Lattice parameter a of NaBiS2 (R-3m) as a function of pressure

Task: find the pressure that brings the lattice parameter a of NaBiS2 (R-3m) to 3.9944 Å (tolerance 0.0050 Å). Method: PBE+D3, program: CP2K 2026.2. Only the following settings are available for calculation: 0, 1.5, 3 and 4.5 GPa.

The first run, at 0 GPa, gives 4.0587 Å.

With the value too high, the next setting is chosen on the side indicated by physics: pressure usually shortens the lattice parameters. This gives 1.5 GPa, with the result 4.0241 Å.

The linear estimate from the last two runs is about 2.8 GPa. The next run is at the nearest setting, 3 GPa, and gives 3.9944 Å.

The tolerance is met, so no further run is needed.